# Determination of the biaxial strain in the (111) plane at which AlAs (zinc blende) attains a specified volume per atom

A value of the biaxial strain in the (111) plane is sought for which AlAs (zinc blende) has a volume per atom of 22.892 Å³, within 0.030 Å³. The volume per atom is calculated with PBEsol using Quantum ESPRESSO. Only the settings -1, -0.5, 0, +0.5 and +1 % can be used for runs.

The search is begun at -1 %, where 22.568 Å³ is found. A value that is too low has been obtained up to this point. Given that stretching a crystal usually gives it more volume, the next run is made at -0.5 %. The result is 22.734 Å³.

The last two runs, joined by a straight line, put the target at roughly -0.02 %. The run is made at 0 %, the nearest available setting, and gives 22.900 Å³. With this result inside the tolerance, the search is complete after three runs.